### Finding a crystal of the required band gap among crystals of space group P4_12_12

Which of these 10 crystals of space group P4_12_12 comes to a band gap of 6.50 eV within 0.20 eV? Candidates are taken one at a time, with PBEsol calculations in VASP 6.6.1. The table below gives the volume per atom of every candidate, taken from earlier calculations.

```json
[
  {"candidate": "NaAlO2", "volume per atom (Å³)": 12.59},
  {"candidate": "ZnP4", "volume per atom (Å³)": 17.74},
  {"candidate": "SiO2", "volume per atom (Å³)": 14.93},
  {"candidate": "LiAlO2", "volume per atom (Å³)": 10.48},
  {"candidate": "SiSe2", "volume per atom (Å³)": 25.19},
  {"candidate": "LiInO2", "volume per atom (Å³)": 13.47},
  {"candidate": "LiScO2", "volume per atom (Å³)": 12.79},
  {"candidate": "LiGaO2", "volume per atom (Å³)": 11.21},
  {"candidate": "PbF2", "volume per atom (Å³)": 17.69},
  {"candidate": "CO2", "volume per atom (Å³)": 7.57}
]
```

Earlier results for crystals of space group P4_12_12 show that those with a larger volume per atom mostly have a smaller band gap, which guides the choice here.

A first run on SiO2 returns a band gap of 5.55 eV.

That is too low, so a crystal with a smaller volume per atom is next: NaAlO2, whose volume per atom is 12.59 Å³. It gives 3.62 eV.

With NaAlO2 the value moved away from the target rather than towards it, which shows that volume per atom is not the whole story. The search continues. Since that is too low, CO2 is run next for its smaller volume per atom (7.57 Å³). It gives 6.49 eV.

This crystal is the one sought, and the search ends.